## Finding the biaxial strain in the (001) plane that gives BaTiO3 (Amm2) the in-plane stress we want

Suppose we want the in-plane stress of BaTiO3 (Amm2) to be 4.147 GPa, give or take 0.800 GPa. What biaxial strain in the (001) plane is needed? Calculations with PBEsol, using VASP, will tell us. Each calculation has to use one of the settings listed here: -2.4, -1.2, +1.2 and +2.4 %.

A first run at -1.2 % returns -4.444 GPa. At the moment the value is too low. It helps to recall that more stretching needs more tensile stress. Following this, we choose +2.4 %, and the result is 7.400 GPa.

A linear estimate from the last two runs points to about +1.4 %. The nearest setting we can use is +1.2 %, and it gives 3.940 GPa. This is within the tolerance, so the search ends here.